This search goes through 16 films with (11-20) faces looking for an ionisation energy of 6.0 eV (tolerance 0.1 eV). Each candidate is calculated on its own, using optB88-vdW in CP2K 2026.2. Structures come from an earlier relaxation with PBEsol.

The table below gives the band gap of each candidate, taken from earlier calculations.

<table>
<tr><th>candidate</th><th>crystal structure</th><th>film</th><th>band gap (eV)</th></tr>
<tr><td>SnC(11-20)</td><td>wurtzite</td><td>7.1 Å, H-capped</td><td>2.972</td></tr>
<tr><td>KLuF4(11-20)</td><td>R-3m</td><td>7.7 Å</td><td>5.871</td></tr>
<tr><td>AgInTe2(11-20)</td><td>R-3m</td><td>4.2 Å</td><td>1.771</td></tr>
<tr><td>Sc2Al3B5N10(11-20)</td><td>–</td><td>7 Å, Sc at the surface</td><td>1.914</td></tr>
<tr><td>Mg3P2(11-20)</td><td>P-3m1</td><td>12.4 Å</td><td>0.922</td></tr>
<tr><td>ScAlN2(11-20)</td><td>R-3m</td><td>9.1 Å</td><td>0.967</td></tr>
<tr><td>HfTeO(11-20)</td><td>P3m1</td><td>3.5 Å</td><td>2.124</td></tr>
<tr><td>Al3Ga2B5N10(11-20)</td><td>–</td><td>7 Å, Ga at the surface</td><td>2.007</td></tr>
<tr><td>Zn5SeS4(11-20)</td><td>R3m</td><td>7.7 Å</td><td>2.413</td></tr>
<tr><td>SrHfBiSb(11-20)</td><td>R3m</td><td>4.3 Å</td><td>0.820</td></tr>
<tr><td>LiNbO3(11-20)</td><td>R3c</td><td>10.3 Å</td><td>3.164</td></tr>
<tr><td>AlTlAsP(11-20)</td><td>P3m1</td><td>4.1 Å</td><td>1.787</td></tr>
<tr><td>TlBiTeSe(11-20)</td><td>R3m</td><td>4.4 Å</td><td>1.226</td></tr>
<tr><td>LaYO3(11-20)</td><td>P3m1</td><td>7.6 Å</td><td>2.742</td></tr>
<tr><td>Ga5As4P(11-20)</td><td>R3m</td><td>4.0 Å</td><td>1.574</td></tr>
<tr><td>GaInS3(11-20)</td><td>R3c</td><td>6.4 Å</td><td>1.054</td></tr>
</table>

The choice is guided by earlier results for films with (11-20) faces, where a larger band gap mostly came with a higher ionisation energy. We started with Ga5As4P(11-20). Its ionisation energy comes out at 5.4 eV. That falls short. Trying a larger band gap with Zn5SeS4(11-20) (2.413 eV) gives 6.2 eV. From a straight line through the last two results, we'd want a band gap near 2.203 eV. HfTeO(11-20) comes nearest (2.124 eV) and gives 6.0 eV. That matches 6.0 eV within the tolerance, so this is our crystal.